We want to find the biaxial strain in the (0001) plane at which HfTe2 (CdI2 type) has a strain normal to the plane of -0.498 %, give or take 0.100 %. To find it, we run PBE+rVV10L calculations in VASP 6.6.1. The available settings are limited to -2, -1, +1 and +2 %.

The first run, at +2 %, gives -1.040 %. Our current value is too low, and a crystal that is stretched in a plane usually gets thinner across it. The search therefore moves to -1 %, which gives 0.739 %. From a straight line through the previous two runs, the estimate is about +1.1 %. The next run is at +1 %, as near to it as we can get, giving -0.552 %. This lies within the tolerance around the target of -0.498 %, and the search stops after three runs.